The target is a minimum optical phonon frequency of 191.08 cm⁻¹ for MgZnO2 (P-4m2), within 0.70 cm⁻¹. The setting to vary is the biaxial strain in the (001) plane. Each run uses r2SCAN in the unnamed plane-wave code. The search is limited to the settings -1.5, -0.75, 0, +0.75 and +1.5 %.

A run at 0 % comes first. It returns 187.87 cm⁻¹. The result falls short of the target. We need a second point to see the trend. At -1.5 %, the value is 180.21 cm⁻¹. From the last two runs, a straight line gives about +0.63 %. We take +0.75 %, the nearest setting. It returns 191.55 cm⁻¹. This matches the target of 191.08 cm⁻¹ within the tolerance. The search ends after three runs.